Search over biaxial strain in the (0001) plane for the wanted minimum direct gap of SiGe (P-6m2)

This part of the work searches over biaxial strain in the (0001) plane for SiGe (P-6m2) until its minimum direct gap matches 0.81 eV to within 0.03 eV, using PBE calculations in CP2K 2026.2. The available settings are -1.6, -0.8, 0, +0.8 and +1.6 %, and nothing in between can be run.

Starting from 0 %, we get 0.54 eV. This falls short of the target, and a single run gives no direction, so we added a run at +0.8 %. The result is 0.42 eV. A straight line through the last two runs reaches the target at about -1.80 %. The nearest setting we can use is -1.6 %, which gives 0.81 eV. This is close enough to the target of 0.81 eV, and we stop after three runs.